Calculations with PBE in CP2K, done one candidate at a time, were used to find which of 8 point defects in crystals that contain tantalum has a substitution energy of −1.072 eV, within 0.070 eV.

For reference, here is the distance to the site's neighbours of every candidate, taken from earlier calculations:

```
candidate,crystal structure,defect,mean distance to neighbours (Å)
HfTa2C3,I4/mmm,"P-doped, cell of 30 atoms",2.412
TaTe4,Cccm,"Ti-doped, cell of 30 atoms",2.896
TaSe2,–,"As-doped, sheet, cell of 36 atoms",2.593
Ta2NbN3,P-6m2,"S-doped, cell of 24 atoms",2.350
HfTaPtSe6,–,"As-doped, sheet, cell of 27 atoms",2.640
TaWSi4,C2/m,"Zr-doped, cell of 36 atoms",2.721
TaNbO5,Pm,"Ti-doped, cell of 28 atoms",2.003
Sr2TiTaO6,P4/mmm,"Na-doped, cell of 40 atoms",2.858
```

The choice is guided by earlier results for point defects in crystals that contain tantalum, where a larger distance to the site's neighbours mostly came with a lower substitution energy.

Starting with P-doped HfTa2C3, the substitution energy comes out as 1.974 eV.

Too high. Moving to a larger distance to the site's neighbours, I ran Na-doped Sr2TiTaO6 (distance to the site's neighbours 2.858 Å) and got 1.373 eV.

The result is too high. Ti-doped TaTe4, whose distance to the site's neighbours is 2.896 Å and so larger, gives −1.077 eV.

That is close enough to −1.072 eV to be within the tolerance, so this crystal is the one sought.